# Finding a target change in volume per atom among point defects in crystals that contain zinc

Among 13 point defects in crystals that contain zinc, which one has a change in volume per atom of 2.208 % to within 0.200 %? We calculate the change in volume per atom with r2SCAN in GPAW 26.7.0, taking one candidate at a time.

As a starting point, earlier calculations supply the distance to the site's neighbours of each candidate, summarised below.

```
candidate,crystal structure,defect,mean distance to neighbours (Å)
ZnGeAs2,I-42d,25% Cu,2.36
Zn5Cd3S8,P3m1,12.5% Cl,2.65
Zn4Hg2TeSe5,P3m1,25% Tl,2.90
Zn6Te5Se,P31m,16.7% In,2.91
Zn3SeS2,Cm,25% Sb,2.60
ZnSnSb2,I-42d,25% Ag,2.69
ZnAl2Se4,I-4,25% Ge,2.54
Mg3ZnO4,Pm-3m,"Al-doped, cell of 32 atoms",1.95
ZnSiN2,R-3m,"Al-doped, cell of 28 atoms",2.11
MgZnSe2,P3m1,16.7% Sb,2.76
ZnAu,CsCl type,25% In,2.81
Zn3Hg3TeSe5,P3m1,20% Bi,2.89
MgZnCd2Se4,Amm2,"Na-doped, cell of 32 atoms",2.72
```

Among point defects in crystals that contain zinc, a larger distance to the site's neighbours mostly goes with a larger change in volume per atom, as earlier results show. This tells us which candidates to try first.

We begin with Zn6Te5Se with 16.7% In, whose change in volume per atom comes out at 6.211 %.

The result lies above the target, and we therefore turn to a crystal with a smaller distance to the site's neighbours: ZnGeAs2 with 25% Cu, whose distance to the site's neighbours is 2.36 Å. It gives -1.399 %.

A straight line through the last two results puts the target at a distance to the site's neighbours of about 2.62 Å. Of the candidates left, Zn3SeS2 with 25% Sb comes nearest, at 2.60 Å, and it gives 5.907 %.

A linear estimate based on the last two points places the target at a distance to the site's neighbours of roughly 2.48 Å. We therefore calculate ZnAl2Se4 with 25% Ge, whose distance to the site's neighbours of 2.54 Å is closest, and obtain 2.321 %.

This value lies within the tolerance of the target, so this crystal is the one we were looking for.